At what pressure does AlRu (CsCl type) have a volume per atom of 12.83 Å³, within 0.03 Å³? PBEsol runs in VASP 6.6.1 are used to find out. At 0, 3, 6 and 12 GPa a run is possible, and at no other setting.

Starting at 0 GPa yields 13.18 Å³. Current value: too high. It is known that pressure lowers the volume per atom. Accordingly, 3 GPa comes next and gives 13.01 Å³. From the last two runs, a linear estimate gives roughly 6.2 GPa. 6 GPa is the nearest setting on offer, and it yields 12.85 Å³. That is within the tolerance of the target, so the search ends.

The table gives every run, in order of execution.

| pressure (GPa) | volume per atom (Å³) |
|---|---|
| 0 | 13.18 |
| 3 | 13.01 |
| 6 | 12.85 |